The task is to pick, from 10 crystals that contain sulfur, one with a volume per atom of 26.2 Å³, allowing 0.4 Å³ either way. The volume per atom of each candidate is calculated with PBE in VASP, one at a time. The mean atomic mass is already known for every candidate and is listed in the table below.

| candidate | structure | mean atomic mass (u) |
|---|---|---|
| ZrSiS | P4/nmm | 50 |
| Ga2SeS3 | I4/mmm | 52 |
| Tl3S2 | P-3m1 | 135 |
| MgS | P2_1/m | 28 |
| Mg3BeS | Pm-3m | 23 |
| Bi2S3 | P-42_1m | 103 |
| Cd2S | P1 | 86 |
| SiS4 | I4_1/amd | 31 |
| Sb5S2 | I4/m | 96 |
| BeCd2S3 | Cmmm | 55 |

To choose among the candidates, we relied on a trend seen in earlier results for crystals that contain sulfur: a higher mean atomic mass mostly goes with a larger volume per atom. We start with Tl3S2. Its volume per atom is 30.0 Å³. That lies above the target, so we move to Bi2S3, which has a lower mean atomic mass of 103 u. The calculation gives 25.9 Å³. This crystal is therefore the one we set out to find, with 26.2 Å³ as the target, and no further candidates needed checking.